11 crystals of space group Cmmm are candidates. Goal: band gap 3.552 eV within 0.100 eV. The band gap of each is computed in turn with HSE06@PBE in GPAW. The calculations use structures relaxed earlier with r2SCAN.

Candidates and their known mean atomic mass:

| candidate | mean atomic mass (u) |
|---|---|
| Sr2Cl2O | 52.43 |
| NbBiO4 | 60.98 |
| Y3NbO7 | 42.87 |
| Zr2HfPb3O9 | 75.10 |
| Ca2OF2 | 26.83 |
| HfSnO4 | 60.20 |
| BaSrHf2O6 | 67.79 |
| SiGeO4 | 27.45 |
| Tl6SiGeF14 | 72.41 |
| CdPt3O6 | 79.36 |
| Rb2Pt3Se2S2 | 108.69 |

The choice relies on earlier results for crystals of space group Cmmm: where the mean atomic mass is higher, the band gap is mostly smaller.

Candidate 1, Rb2Pt3Se2S2: band gap 2.104 eV. The value is too low. CdPt3O6, with a lower mean atomic mass of 79.36 u, comes next and gives 1.133 eV. The value for CdPt3O6 departs from the target, against expectation from mean atomic mass. Other factors matter. The search continues. Since we fell short, the next choice is Y3NbO7, with a lower mean atomic mass of 42.87 u. Its result is 4.725 eV. Linear estimate: target at mean atomic mass ≈ 54.79 u. The closest remaining candidate, Sr2Cl2O at 52.43 u, gives 5.069 eV. For Sr2Cl2O the result moved the wrong way. This shows that mean atomic mass alone does not determine the outcome. The search continues. A candidate with a higher mean atomic mass should bring the value down. The next one is Zr2HfPb3O9, whose mean atomic mass is 75.10 u, and it gives 3.511 eV. With a target of 3.552 eV, this crystal meets the criterion, and no further crystals are needed.